## Reaching a chosen density in AlCo (CsCl type) by adjusting pressure

The question here concerns AlCo (CsCl type): what pressure brings its density to 6.629 g/cm³, give or take 0.020 g/cm³? Calculations with PET-OMat-S, carried out in UPET 0.3.1, provide the answer. In answering it, we can draw only on calculations at 0, 5, 10 and 15 GPa, the settings at which runs are possible.

We begin at 0 GPa, where the calculation yields 6.155 g/cm³. The result up to this point is too low. It is known that pressure raises the density, so the setting has to be shifted accordingly, and with 10 GPa the calculation gives 6.475 g/cm³. From the last two points, a straight line hits the target at about 14.8 GPa. Running at 15 GPa, as close as the settings allow, yields 6.616 g/cm³. Since this is within the tolerance, no further runs are needed, and the search ends after three runs.